The question is which biaxial strain in the (0001) plane brings the mean nearest-neighbour distance of GaInSbAs (P3m1) to 2.668 Å within 0.001 Å. It is answered by runs with PBE in VASP 6.6.1. The available settings are limited to -1, -0.5, 0, +0.5 and +1 %.

The first run is at -1 % and gives 2.644 Å.

So far the value is too low. It is known that stretching a crystal usually moves its atoms apart. This points to 0 % as the next setting. The result is 2.656 Å.

By a straight line through the last two results, the target lies at about +1.00 %. The nearest setting available is +1 %. There the result is 2.668 Å.

This is within the tolerance. The search ends.

All runs are listed below in the order they were made.

```
strain (%),mean nearest-neighbour distance (Å)
-1,2.644
0,2.656
1,2.668
```